We searched for the strain along [100] under uniaxial stress that brought the volume per atom of Na2HgO2 (I4/mmm) to 14.51 Å³, to within 0.01 Å³, using PBEsol+D3 calculations in SIESTA. Only a fixed set of settings was available for the simulations: -1.5, -1, -0.5 and 0 %.

The search began at 0 %, which gave 14.67 Å³. With the current value too high, the search drew on a basic fact: stretching a crystal usually gives it more volume. Following it, the next run was made at -0.5 % and gave 14.62 Å³.

The last two runs, joined by a straight line, pointed to roughly -1.60 %. At -1.5 %, the closest setting on offer, the result was 14.52 Å³. With that, the target of 14.51 Å³ was met, and the search stopped.